Which of 12 films that contain tantalum has a density of states near the Fermi level of 1.1 states/eV per atom, within 0.1 states/eV per atom? The density of states near the Fermi level is calculated for one candidate at a time, with PBEsol in the unnamed plane-wave code. Below, the mean nearest-neighbour distance of each candidate is given as found in earlier calculations.

| candidate | crystal structure | film | mean nearest-neighbour distance (Å) |
|---|---|---|---|
| Ti3Ta2AlC3(11-20) | – | 9 Å, Al at the surface | 2.07 |
| Ta5V3Pd(100) | – | 10 Å, V at the surface | 2.70 |
| TiTaC(11-20) | P3m1 | 9.2 Å | 2.08 |
| TaSi3Ge2C2(11-20) | P3m1 | 8.4 Å | 2.03 |
| TiTaSi4(110) | F222 | 8.3 Å | 2.51 |
| Ta10NiRuW8(110) | – | 9 Å, Ni at the surface | 2.67 |
| TaW(010) | P2/m | 15.9 Å | 2.72 |
| TaWMo2(110) | Heusler | 6.7 Å | 2.68 |
| Ta8Pt(100) | I4/mmm | 4.8 Å | 2.70 |
| Ta4NbC4(001) | I4/m | 4.4 Å | 2.14 |
| TaMoO4(100) | Cmmm | 3.5 Å | 1.95 |
| TaWMoP3(010) | Amm2 | 8.1 Å | 2.43 |

Among films that contain tantalum, a larger mean nearest-neighbour distance mostly goes with a higher density of states near the Fermi level, according to earlier results. The search uses this to choose the next candidate.

Calculating Ti3Ta2AlC3(11-20) first gives a density of states near the Fermi level of 0.6 states/eV per atom. This is too low, so a crystal with a larger mean nearest-neighbour distance is tried next: TaWMo2(110), whose mean nearest-neighbour distance is 2.68 Å. It gives 1.0 states/eV per atom. With this result, the search has found its crystal after two runs.